# Search over biaxial strain in the (0001) plane for a target mean nearest-neighbour distance in Sc5Ga2N7 (R-3m)

The aim is to find the biaxial strain in the (0001) plane for which Sc5Ga2N7 (R-3m) has a mean nearest-neighbour distance of 2.198 Å, with a tolerance of 0.001 Å. Each run is a calculation with PET-OMat-S+D3(BJ) in UPET. Calculations are available only at the following settings: 0, +0.5, +1 and +1.5 %.

At +0.5 %, the first run gives 2.204 Å.

The value so far is too high. Since stretching a crystal usually moves its atoms apart, the next run moves to 0 %, which gives 2.198 Å. Since this is within the tolerance, the search is complete.